## Finding the biaxial strain in the (0001) plane that gives WS2 (P6_3/mmc) a wanted band gap

The task: find the biaxial strain in the (0001) plane at which WS2 (P6_3/mmc) has a band gap of 0.572 eV, to within 0.020 eV. Each run is an LDA (VWN)+SOC calculation in FLEUR. The structures used here come from an earlier relaxation with PBE+D3(BJ), a different method. Keep in mind that runs can be done at 0, +1.5, +3 and +4.5 % and nowhere in between.

We start at 0 % and get 0.764 eV. The first result, taken at an end of the range, was too high. That leaves settings on one side only, so we go on with +1.5 %, which yields 0.751 eV.

The result moved toward the target but did not reach it. Going further, to +4.5 %, gives 0.329 eV. A straight line through the last two runs reaches the target at about +2.8 %. The nearest available setting is +3 %, which gives 0.561 eV. This meets the target within the tolerance, and the search ends.